Tuning the in-plane stress of ZnGeN2 (R-3m) by biaxial strain in the (0001) plane

To establish the biaxial strain in the (0001) plane at which the in-plane stress of ZnGeN2 (R-3m) equaled 5.4 GPa to within 0.5 GPa, a series of PBEsol calculations was run in ABINIT 10.8.3. Only the settings -1, -0.5, +0.5 and +1 % were available for the calculations.

We started at -0.5 % and obtained -2.7 GPa. Because more stretching needs more tensile stress and the last result was too low, the search proceeded to +1 %. This run gave 5.1 GPa. This met the target of 5.4 GPa within the tolerance, completing the search after two runs.